The aim here is to find, among 13 crystals that contain palladium, one with a density of 11.010 g/cm³ to within 0.200 g/cm³. Each candidate is calculated in turn using r2SCAN in VASP.

Each candidate's mean atomic mass is known in advance, as the following table shows.

| candidate | mean atomic mass (u) |
|---|---|
| TiZn2Pd (Heusler) | 71.26 |
| AuPd2SnSb (P3m1) | 130.06 |
| K2PdC2 (P-3m1) | 41.73 |
| MgAuPd6 (P4/mmm) | 107.47 |
| Pd4Si3Ge (Pm) | 72.82 |
| ZrPd12Si3Ge2 (P-6) | 88.77 |
| Ni5PdGe3 (Amm2) | 68.64 |
| Ni2Pd7Sn2Sb (P-3m1) | 101.79 |
| NiPdIrRuSi8 (P2/m) | 56.92 |
| YbPdPt4 (Cmmm) | 176.63 |
| TiPd2 (I4/mmm) | 86.90 |
| Mn2CoPd (P4/mmm) | 68.81 |
| V3Pd3Pt2Ge2 (P3m1) | 100.75 |

Earlier work on crystals that contain palladium suggests a helpful rule for them: where the mean atomic mass is higher, the density is mostly higher as well. This guides the choice.

Starting with YbPdPt4, the calculation gives 16.427 g/cm³.

Since the result is above the target, the next candidate should have a lower mean atomic mass. We pick MgAuPd6 (107.47 u), which gives 11.600 g/cm³.

A linear estimate through the two most recent results gives a mean atomic mass of about 99.02 u. Of the candidates still available, V3Pd3Pt2Ge2 lies nearest at 100.75 u, and its result is 9.624 g/cm³.

The last result is too low, which points to a crystal with a higher mean atomic mass. For Ni2Pd7Sn2Sb, with 101.79 u, we get 10.906 g/cm³.

That settles it: this is the crystal the search set out to find.